The task is to find the strain along [001] under uniaxial stress at which LuYSi2O7 (C2) has a transverse strain of 0.54 %, within 0.05 %. Calculations with TPSS, run in VASP, provide the answer. The available runs cover -1.6, -0.8, +0.8 and +1.6 % and nothing in between.

Starting from −0.8 %, the calculation gives 0.28 %. It is known that a crystal that is stretched in one direction usually shrinks across it. With the current value too low, the search moves to −1.6 % and obtains 0.56 %. With the target reached within the tolerance, no further runs are needed. In total the search took two runs.